Selection of a crystal by mean nearest-neighbour distance from crystals of three elements

Which of 12 crystals of three elements had a mean nearest-neighbour distance of 1.890 Å, to within 0.040 Å, was determined by calculating one candidate at a time with PBEsol in the unnamed plane-wave code.

The mean atomic mass was already known for every candidate, as listed below.

| candidate | structure | mean atomic mass (u) |
|---|---|---|
| AlCo2Cu | C2/c | 52.10 |
| Co12Pd3Ir | P-6m2 | 76.17 |
| Al3Ga5N8 | I-4m2 | 33.85 |
| HfTi2N3 | I4/mmm | 52.71 |
| FeSeO4 | Cmcm | 33.14 |
| Cu2AgSn | Cmcm | 88.42 |
| CaB3C3 | R3m | 15.51 |
| TiRu2Mo | P4/mmm | 86.49 |
| YSc2N3 | I4/mmm | 36.81 |
| Zn2HgS3 | I2_12_12_1 | 71.25 |
| Si2CN4 | P2_1/m | 17.74 |
| LiVF3 | P6_3/mmc | 22.98 |

Earlier results for crystals of three elements had shown that those with a higher mean atomic mass mostly had a larger mean nearest-neighbour distance. This guided the choice of candidates.

First, Si2CN4 was calculated, giving 1.576 Å. Since the value was below the target, the search moved to a higher mean atomic mass with Al3Ga5N8, at 33.85 u, which gave 1.910 Å. With this result, the crystal that had been sought was found after two runs.